Among 13 crystals that contain oxygen, one with an elastic constant C44 of 60 GPa (within 3 GPa) is sought. Candidates are calculated one after the other with LDA in SIESTA 5.4.2. Values of formation energy known from earlier calculations are listed below for each candidate:

```
candidate         structure  formation energy (eV/atom)
YAsO4              I4_1/amd                     -2.6305
KBa2BrO6              Fm-3m                     -1.8516
InSb2BrO4            P4/mmm                     -1.6272
ZnCdO2                P-4m2                     -1.4484
SnO2               P4_2/mnm                     -1.9142
LiTaO2             P6_3/mmc                     -2.8494
LiCu3O2                R-3m                     -0.9021
ZnSnO2                 I4mm                     -1.5441
SnSiO4                F-43m                     -2.0325
InAuO2                 R-3m                     -1.2057
KTaO3      cubic perovskite                     -3.1687
Mg2ZnCdO4              R-3m                     -2.4322
Na3LiO2                R-3m                     -1.3898
```

Since earlier results for crystals that contain oxygen show that a lower elastic constant C44 is mostly found together with a higher formation energy, the candidates were chosen accordingly. The first candidate is LiTaO2, for which an elastic constant C44 of 75 GPa is obtained. Too high a value is obtained, so the search moves to a higher formation energy. YAsO4, at -2.6305 eV/atom, gives 61 GPa. With the target of 60 GPa matched within tolerance, the search ends at this crystal after two runs.